The question is which share of Mg replaced by Ga gives MgZnSe2 (P3m1) a maximum gap near the Fermi level of 1.452 eV, to within 0.030 eV, and it is answered by PBE calculations in the unnamed plane-wave code. Calculations are available only at 0, 5.56, 11.11 and 25 %, so the answer has to be chosen from among these settings.

Starting at 0 %, the result is 1.555 eV.

We started at one end of the available settings, and the value there is too high. Only the settings on the opposite side can help, so the next run uses 5.56 % and yields 1.471 eV.

Since this lies within the tolerance of the target value, we stop here, having made two runs in total.